Aim: find the strain along [0001] under uniaxial stress at which AlInAs2 (R3m) has a mean nearest-neighbour distance of 2.4698 Å, within 0.0009 Å. Method: PET-OMAD-S+D3(BJ), run in UPET. Runs are possible only at -3, -2, -1 and 0 %.

The search begins at 0 %, which gives 2.4765 Å. -2 % is tried next because the value so far is too high and stretching a crystal usually moves its atoms apart. The result is 2.4643 Å. The last two runs, joined by a straight line, point to about -1.1 %. The run is made at -1 %, the nearest setting, and gives 2.4701 Å. That is within the tolerance, so the search ends here.

Table of runs, in order of calculation.

```json
[
  {"strain (%)": 0, "mean nearest-neighbour distance (Å)": 2.4765},
  {"strain (%)": -2, "mean nearest-neighbour distance (Å)": 2.4643},
  {"strain (%)": -1, "mean nearest-neighbour distance (Å)": 2.4701}
]
```